The question here is what strain along [0001] under uniaxial stress brings the uniaxial stress of Mg8SeS7 (P3m1) to 0.345 GPa, within 0.070 GPa. Runs with PBEsol in VASP are used to find it. The data set contains runs for -1, -0.5, +0.5 and +1 %, and for no other settings.

The first run, at -0.5 %, gives -0.329 GPa. We know that more stretching needs more tensile stress. With the value so far too low, the next run is placed at +0.5 %. It gives 0.334 GPa. Since this falls within the tolerance, the search is complete.